**Share of N replaced by C and the volume per atom of HfN (rock salt)**

At which share of N replaced by C does the volume per atom of HfN (rock salt) reach 11.29 Å³, within 0.05 Å³? Calculations with PBEsol in VASP answer this. Only the settings 0, 33.3, 66.7 and 100 % are available for runs.

We start at 100 %. The result is 12.21 Å³. The search started from an extreme setting. That run gave a value that was too high. All remaining settings therefore lie on one side. The next choice was 33.3 %, which gave 11.63 Å³. The step helped but was too small. Going on to 0 % gives 11.31 Å³. The value falls within the tolerance. The search took three runs in all.